At which biaxial strain in the (001) plane does the minimum direct gap of Li2O (antifluorite) come to 5.207 eV, within 0.030 eV? This is determined from PBEsol calculations carried out in Quantum ESPRESSO 7.5. The set of settings at which runs are possible is limited to 0, +1.2, +2.4 and +3.6 %.

At 0 %, the first calculation yields 5.380 eV. The search began at an extreme of the available settings. The value obtained there was too high, which leaves only settings on one side. Of these, +2.4 % is taken next and gives 5.008 eV. From a linear estimate based on the last two runs, the target lies at about +1.1 %. The next run is therefore made at +1.2 %, the nearest available setting, and gives 5.191 eV. With this result inside the tolerance, the search ends.

All runs discussed in this section are summarised in the table below, in the order of execution.

```
strain (%)  minimum direct gap (eV)
0                             5.380
2.4                           5.008
1.2                           5.191
```